Suppose we need the volume per atom of HfTiO4 (I-4m2) to be 13.029 Å³, to within 0.007 Å³. At which biaxial strain in the (110) plane does that happen? Calculations with CHGNet 0.3.0 in the chgnet package can tell us. In this tutorial, the only settings we can run are 0, +0.5, +1 and +1.5 %.

To begin, a run at 0 % yields 12.978 Å³.

So far the value is too low. Since stretching a crystal usually gives it more volume, the next setting should lie on the side this points to, so we try +1 %. It gives 13.075 Å³.

Next, we draw a straight line through the last two points. It meets the target near +0.53 %, so we run at +0.5 %, the closest setting, and get 13.025 Å³.

Since this lies within the tolerance, no further runs are needed.